The aim here is to find the biaxial strain in the (0001) plane at which WS2 (P6_3/mmc) attains a minimum direct gap of 1.308 eV, to within 0.030 eV. The answer comes from calculations with PBE+D3(BJ), run in GPAW. Within this study, a crystal can be computed at 0, +1.5, +3 and +4.5 % only.

An initial run is made at 0 %, and it gives 1.833 eV. With the extreme setting of the first run giving too high a result, every remaining candidate lay on a single side of it. Of these, +3 % was tried next, and the calculation returned 1.469 eV. Drawing a straight line through the last two points places the target near +4.3 %. The run is made at +4.5 %, the nearest possible setting, and returns 1.326 eV. That is close enough to the target of 1.308 eV, so the search stops after three runs.